Target: maximum zone-centre phonon frequency without LO shift of BaLiBi (P-62m) equal to 237.27 cm⁻¹ (tolerance 0.50 cm⁻¹). Varied: strain along [0001] under uniaxial stress. Method: PBE, VASP. Runs exist for -1, 0, +1 and +2 % only. Other settings are not covered.

A first calculation at 0 % gives 234.14 cm⁻¹.
This is too low. A single run does not show which direction raises the value, so a second run is made at −1 %. It gives 228.87 cm⁻¹.
A straight line through the last two runs reaches the target at about +0.6 %. The nearest available setting is +1 %, which gives 237.20 cm⁻¹.
This is within the tolerance, and the search ends.

For reference, the complete list of runs follows, ordered by time of execution.

```
strain (%),"max. phonon at Γ, no LO shift (cm⁻¹)"
0,234.14
-1,228.87
1,237.20
```